The question here is which of 13 crystals of space group P-43m that contain arsenic has a maximum zone-centre phonon frequency without LO shift of 241.19 cm⁻¹, within 9.00 cm⁻¹. The maximum zone-centre phonon frequency without LO shift is calculated with PET-MAD-S 1.6 in UPET, one candidate at a time.

The mean atomic mass of each candidate is already known and is listed below.

\begin{tabular}{lr}
\hline
candidate & mean atomic mass (u) \\
\hline
Y4As2Te3 & 98.7 \\
Al4AsP3 & 34.5 \\
Al3InAs4 & 61.9 \\
Al4SbAs3 & 56.8 \\
Au4AsF & 147.0 \\
Al3SbAs4 & 62.8 \\
Ga3InAs4 & 78.0 \\
In4AsN3 & 72.0 \\
Cu4SnAs4 & 74.7 \\
Cu3AsS4 & 49.2 \\
Si3As4 & 54.8 \\
InB3As4 & 55.9 \\
Al4Sb3As & 68.5 \\
\hline
\end{tabular}

The choice was guided by earlier results for crystals of space group P-43m that contain arsenic, where those with a higher mean atomic mass mostly had a lower maximum zone-centre phonon frequency without LO shift.

The first candidate was Si3As4, with a maximum zone-centre phonon frequency without LO shift of 433.97 cm⁻¹. That is too high, so the next candidate has a higher mean atomic mass: Y4As2Te3, with 98.7 u. It gave 192.78 cm⁻¹. A straight line through the last two results puts the target at a mean atomic mass of about 89.9 u. Of the candidates left, Ga3InAs4 comes nearest, at 78.0 u, and it gave 245.71 cm⁻¹. Since that is close enough to 241.19 cm⁻¹, this crystal is the one the search was meant to find, and the search ends after three runs.